Finding the share of Sc replaced by Ga that gives Sc2GeO5 (C2/c) its target band gap

At which share of Sc replaced by Ga does the band gap of Sc2GeO5 (C2/c) hit 3.372 eV, within 0.040 eV? We find out by running r2SCAN calculations in the unnamed code. We can run the calculations at 0, 33.3, 41.7, 91.7 and 100 % and at no other settings.

First up is 33.3 %, giving 4.361 eV. Since the result is too high and a single run gives no direction, we add a run at 41.7 %, which gives 4.021 eV. We are heading the right way, just not far enough yet. At 91.7 % the result is 3.460 eV. The straight line through the two most recent runs hits the target around 99.5 %. At 100 %, the nearest available setting, we get 3.352 eV. The search ends here, since this is within the tolerance. Total: four runs.